### Setting the biaxial strain in the (0001) plane to reach a wanted minimum direct gap for Al2O3 (R-3c)

The task: find the biaxial strain in the (0001) plane at which Al2O3 (R-3c) has a minimum direct gap of 7.42 eV, give or take 0.04 eV. Each trial is an HSE06@PBE calculation run in GPAW. The structures used here were relaxed beforehand with PBEsol. Only the settings -0.8, 0, +0.8 and +1.6 % are open to us, so we work with these.

Our first try is at 0 %, and it comes out at 7.93 eV. Since the result is too high and one point says nothing about the trend, we also try +0.8 %. This gives 7.68 eV. Using a linear estimate through the last two points gives about +1.63 %. The nearest setting is +1.6 %, and there the value is 7.42 eV. That is within the tolerance of the target, so no further runs are needed.

All of the runs so far are collected in the following table, listed in the order they were made.

| strain (%) | minimum direct gap (eV) |
|---|---|
| 0 | 7.93 |
| 0.8 | 7.68 |
| 1.6 | 7.42 |